This report tracks a search: we vary the biaxial strain in the (001) plane for TiW (CsCl type) until its volume per atom reaches 16.074 Å³ within 0.009 Å³, calculating with PW91 in ABINIT. We restrict the search to -1, -0.5, 0, +0.5 and +1 %, since the setup allows runs at these settings only.

Our first run uses -1 % and returns 15.967 Å³. The last run leaves the value too low. It is known that stretching a crystal usually gives it more volume. Accordingly, the next run takes -0.5 %, giving 16.009 Å³. A linear estimate from the last two runs puts the target near +0.27 %. We run the nearest available setting, +0.5 %, and get 16.099 Å³. By a linear estimate, the target lies at about +0.22 %. The run at 0 %, the nearest available setting, gives 16.055 Å³. The results for the neighbouring settings 0 % and +0.5 % straddle 16.074 Å³, and neither is close enough. The search settles on 0 %, the closer of the two, with 16.055 Å³. A linear fit between them reaches the target at about +0.22 %.

We list the runs from this report in the table below, keeping the order in which they were made.

```
strain (%)  volume per atom (Å³)
-1                        15.967
-0.5                      16.009
0.5                       16.099
0                         16.055
```